Among 15 crystals of three elements, we searched for one with a minimum direct gap of 1.970 eV, within 0.100 eV, calculating the minimum direct gap with PBEsol in the unnamed code for one candidate at a time.

Prior calculations supplied the formation energy for the candidates, which is tabulated as follows.

| candidate | formation energy (eV/atom) |
|---|---|
| GaInO3 (R-3) | -1.76 |
| LuNbO4 (P-4m2) | -3.02 |
| ZnTe2O5 (Pbcn) | -1.16 |
| Cu2IBr (P3m1) | -0.28 |
| Al2In3As5 (R3m) | -0.27 |
| Mg2AsI (P3m1) | -0.64 |
| Rb4PdPt (R-3m) | 0.18 |
| Mg4CdS5 (R3m) | -1.26 |
| Sc2TeS2 (Immm) | -1.72 |
| AgGaS2 (R-3m) | -0.41 |
| NbInO4 (P2/c) | -2.31 |
| ZnSnF6 (R-3) | -2.43 |
| MgZn2N2 (P-3m1) | -0.26 |
| LuTaO4 (P-4m2) | -3.12 |
| LaTaO4 (P2_1) | -3.21 |

Candidates were chosen according to earlier findings for crystals of three elements, in which a higher formation energy mostly accompanied a smaller minimum direct gap. First, 1.024 eV was obtained for Rb4PdPt. This result was too low, so a crystal with a lower formation energy was taken next: Mg2AsI, with -0.64 eV/atom, gave 0.764 eV. Against the expected tendency, Mg2AsI gave a value further from the target. The formation energy was therefore not the only factor, and the search went on. Since the value fell short of the target, the next candidate was chosen with a lower formation energy. The calculation for GaInO3 (-1.76 eV/atom) yielded 1.876 eV. This crystal was therefore identified as the one sought, and the search ended after three runs.